Which of 14 crystals that contain mercury has a band gap of 2.25 eV, within 0.09 eV? The band gap is calculated for one candidate at a time with PW91 in SIESTA.

Listed below is the mean nearest-neighbour distance for each candidate, as found in earlier calculations.

```
candidate      structure  mean nearest-neighbour distance (Å)
Hg3SeS2             P3m1                                2.614
Cs2HgPdCl6        I4/mmm                                2.661
Rb2HgF4           I4/mmm                                2.414
Mg2Zn2HgO5           R3m                                2.017
Li6AgHg           P4/mmm                                2.777
Cs2CaHgF6          Fm-3m                                2.466
HgTe              P3_121                                2.784
MgHg4Te2Se3          R3m                                2.736
HgPdP4                Pc                                2.320
CdHgS2            Pmn2_1                                2.578
ZnBe2Cd4HgSe8         Cm                                2.450
Hg2SeS              R-3m                                2.832
Cd4HgSe5             R3m                                2.688
BeCd2HgSe4            Pm                                2.473
```

Earlier results for crystals that contain mercury show that those with a larger mean nearest-neighbour distance mostly have a smaller band gap. This guides the choice of candidates.

1. The search begins with HgTe, which gives 0.38 eV.
2. With the value below the target, Rb2HgF4 is tried next for its smaller mean nearest-neighbour distance of 2.414 Å. The result is 2.24 eV.

With this crystal found, the search is complete after two runs.